The pressure at which MoP (WC type) reaches the wanted lattice parameter c

The aim was a lattice parameter c of 3.1304 Å for MoP (WC type), within 0.0030 Å, by adjusting the pressure. All runs were LDA calculations in CP2K. The set-up only allows runs at 0, 4, 8 and 16 GPa, so I can't check any intermediate values.

The first run, at 0 GPa, gave 3.1564 Å. So far the value had come out too high. As pressure usually shortens the lattice parameters, the sensible next step was 4 GPa, and that run gave 3.1466 Å. A linear estimate from the last two points puts the target at roughly 10.6 GPa, so the next run was at 8 GPa, the closest available setting, giving 3.1374 Å. That was the right direction but not far enough. Continuing to 16 GPa gave 3.1206 Å. So the search ends without a match. The target, 3.1304 Å, falls between the results for the neighbouring settings 8 GPa and 16 GPa, and neither is within the tolerance. The closest result is 3.1374 Å, for 8 GPa. On a straight line between the two, the target would be met at about 11.3 GPa.